# Selecting from crystals of two elements on the basis of entropy at 298 K

Among 11 crystals of two elements, we seek one with an entropy at 298 K of 36.34 J/(K·mol of atoms) to within 0.90 J/(K·mol of atoms), calculating the entropy at 298 K with PET-OMAD-S in UPET for one candidate at a time. The table below gives the mean nearest-neighbour distance of each candidate, taken from previous calculations.

| candidate | mean nearest-neighbour distance (Å) |
|---|---|
| NiW3 (Cu3Au type) | 2.732 |
| ZrNi (Cmcm) | 2.617 |
| CaB6 (Pm-3m) | 1.860 |
| V2Al (I4/mmm) | 2.547 |
| CaH2 (fluorite) | 2.316 |
| Al2Pd (antifluorite) | 2.550 |
| BeS (zinc blende) | 2.096 |
| HfO2 (I4_1/amd) | 2.047 |
| BePd2 (I4/mmm) | 2.390 |
| CrMo3 (Fm-3m) | 2.652 |
| SiSn7 (P-43m) | 2.704 |

Among crystals of two elements, previous calculations show that a larger mean nearest-neighbour distance generally accompanies a higher entropy at 298 K. The selection is informed by this correlation.

The search starts with HfO2, yielding 21.13 J/(K·mol of atoms). The result is below the target, so V2Al, with a larger mean nearest-neighbour distance of 2.547 Å, is calculated next and gives 25.14 J/(K·mol of atoms). Since the result lies below the target, the next candidate should have a larger mean nearest-neighbour distance. The choice is NiW3 (2.732 Å), giving 36.11 J/(K·mol of atoms). This crystal therefore meets the criterion of 36.34 J/(K·mol of atoms), and the search concludes after three runs.